## Screening crystals that contain iodine for a target bulk modulus

This study searches among 11 crystals that contain iodine for one with a bulk modulus of 11.8 GPa, to within 2.0 GPa, calculating candidates one by one with PET-OMAD-S in UPET. The table below gives the volume per atom of each candidate, taken from earlier calculations.

| candidate | structure | volume per atom (Å³) |
|---|---|---|
| Rb3LiI4 | Pm-3m | 44.40 |
| K3NaI4 | Pm-3m | 40.69 |
| Cu2IBr | P-4m2 | 24.08 |
| KLi3I4 | Pm-3m | 31.32 |
| TlAu3IN | P3m1 | 26.38 |
| CsAu3IN | P3m1 | 31.73 |
| RbLi3I4 | Pm-3m | 33.98 |
| NaLi3I4 | Pm-3m | 27.68 |
| InAgI2 | I4/mcm | 31.27 |
| Hf2Si2PI | P4mm | 19.55 |
| CuI | wurtzite | 26.42 |

Earlier results for crystals that contain iodine show that those with a larger volume per atom mostly have a lower bulk modulus. This trend guides the choice of the next candidate.

The search starts with CuI. Its calculated bulk modulus is 48.5 GPa. The value is above the target. The next candidate therefore has a larger volume per atom: K3NaI4, at 40.69 Å³, gives 13.2 GPa. This crystal is therefore the one that was looked for, and the search ends here.